Finding the share of S replaced by Te that gives WS2 (R3m) a chosen maximum zone-centre vibration frequency

The goal here is to find the share of S replaced by Te at which WS2 (R3m) has a maximum zone-centre vibration frequency of 438 cm⁻¹, within 10 cm⁻¹. We answer this with r2SCAN+rVV10, using the unnamed plane-wave code. Keep in mind that the settings are fixed in advance. Only 0, 33.3, 66.7, 83.3 and 100 % can be used.

As a starting point, we take 100 %. The result is 244 cm⁻¹. The first run was made at an extreme setting, and the result was below the target. This leaves settings on one side only. We therefore try 66.7 % next and obtain 379 cm⁻¹. That step was in the right direction, but short of the target. A run further on, at 0 %, gives 438 cm⁻¹. This is within the tolerance, so the search ends after three runs.